Which of 11 crystals of two elements has a density of 4.6 g/cm³, within 0.2 g/cm³? Candidates are run in turn with PET-MAD-S 1.6 in UPET. The table below gives the mean atomic mass of every candidate, known in advance.

```
candidate            mean atomic mass (u)
Ga2Ag (I4/mmm)                       82.4
SrPb (Cmcm)                         147.4
BaO (rock salt)                      76.7
AlAs (P4_2/mnm)                      51.0
CuS (zinc blende)                    47.8
Al2O3 (Pna2_1)                       20.4
Ru2Mo (cubic Laves)                  99.4
Si3Sn (C2)                           50.7
MoC (Cmcm)                           54.0
SiO2 (P2_1)                          20.0
ScCu (Cmcm)                          54.3
```

The choice of candidates follows a trend seen earlier for crystals of two elements. Where the mean atomic mass is higher, the density is mostly higher as well.

Al2O3 is calculated first and gives 3.8 g/cm³. The result is too low. CuS, with a higher mean atomic mass (47.8 u), follows and gives 4.6 g/cm³. This crystal meets the target, and no further candidates need to be checked.